### Screening crystals that contain gallium for a chosen value of shear modulus

Using MACE-MPA-0 in MACE, we calculate the shear modulus of 16 crystals that contain gallium one at a time until one reaches 69 GPa, within 2 GPa. Earlier calculations provide the formation energy for each of the candidates, which we collect in the table below.

| candidate | structure | formation energy (eV/atom) |
|---|---|---|
| GaAu5P | P4/mmm | 0.0525 |
| GaRu2 | P6_3/mmc | 0.0313 |
| BaSrGa4 | Pmmm | −0.4913 |
| LuScAlGaO6 | Cm | −3.0784 |
| AlGa3P2N2 | Cmm2 | −0.3895 |
| V12Ga3Si | Fm-3 | −0.2618 |
| Al2GaCu2 | P3m1 | −0.1375 |
| GaCd2AgS4 | I-42m | −0.5872 |
| AlGaCu2O4 | P2/m | −1.8236 |
| Sr2GaAgO4 | P4/mmm | −2.1081 |
| Al3Ga2AsN4 | Imm2 | −0.7832 |
| ScGaCu2O4 | P312 | −1.9600 |
| Gd2AlGaO6 | C2/m | −2.9503 |
| Al2Ga3InP6 | P3m1 | −0.4433 |
| Na2Ga2Si3GeO12 | P1 | −2.4307 |
| GaBAsN | P3m1 | −0.1977 |

To decide which candidate to try, we rely on earlier results for crystals that contain gallium, in which those with a higher formation energy mostly have a lower shear modulus.

The first candidate is Al2Ga3InP6, whose shear modulus comes out at 40 GPa. Since the result is below the target, we turn to a crystal with a lower formation energy, namely Sr2GaAgO4 (−2.1081 eV/atom). It gives 33 GPa. This goes against the rule of thumb, since Sr2GaAgO4 lands further from the target. Other things than the formation energy matter too, and the search carries on. Since the result is below the target, we turn to a crystal with a lower formation energy, namely LuScAlGaO6 (−3.0784 eV/atom). It gives 68 GPa. We have therefore found the crystal in question and can stop here.